### Screening aluminium-doped crystals that contain oxygen for their change in volume per atom

Which of 13 aluminium-doped crystals that contain oxygen has a change in volume per atom of −3.310 %, within 0.200 %? To find out, the change in volume per atom is calculated with r2SCAN in VASP 6.6.1 for one candidate at a time. Earlier calculations provide the distance to the site's neighbours of every candidate. These values are collected in the following table.

```
candidate  crystal structure                      defect  mean distance to neighbours (Å)
Mg4ZnO5                 C2/m  Al-doped, cell of 30 atoms                             1.97
GeO2                P4_2/mnm  Al-doped, cell of 24 atoms                             1.89
SiCO4                   P2_1  Al-doped, cell of 24 atoms                             1.74
K2CdSe2O6               R-3m  Al-doped, cell of 44 atoms                             1.68
Zn4GeSnO8              F-43m  Al-doped, cell of 28 atoms                             1.94
SiGeSn2O8               Cmmm  Al-doped, cell of 24 atoms                             1.93
MgScGaO4                 R3m  Al-doped, cell of 28 atoms                             1.80
InCuO2                  R-3m  Al-doped, cell of 28 atoms                             1.95
MgZn3O4                 P3m1  Al-doped, cell of 32 atoms                             1.80
TiSi2GeO8                 Pm  Al-doped, cell of 48 atoms                             1.88
BaSi6N8O                Imm2  Al-doped, cell of 32 atoms                             1.79
CdSnO3                   R32  Al-doped, cell of 30 atoms                             2.02
SiGe2SnO8               C2/m  Al-doped, cell of 48 atoms                             1.91
```

The search is guided by a trend seen in earlier results for aluminium-doped crystals that contain oxygen, namely that those with a larger distance to the site's neighbours mostly have a smaller change in volume per atom.

Our first calculation is for Al-doped InCuO2, and the result is −4.389 %.

To raise the value, the next candidate is Al-doped SiGeSn2O8, with a smaller distance to the site's neighbours, namely 1.93 Å. Its result is −3.326 %.

This crystal therefore meets the target of −3.310 % within the tolerance, and the search ends after two runs.